Tuning the band gap of ZnTe (zinc blende) by varying the biaxial strain in the (111) plane

The task is to find the biaxial strain in the (111) plane that gives ZnTe (zinc blende) a band gap of 1.107 eV within 0.010 eV. Each run is a PBE calculation in VASP. We can run the calculations at -1, 0, +1 and +2 % and at no other setting.

At 0 %, the first calculation gives 1.073 eV. This falls short of the target. A second run at -1 % is needed to see which way to move, and it gives 1.101 eV. That result is within the tolerance of the target, which ends the search.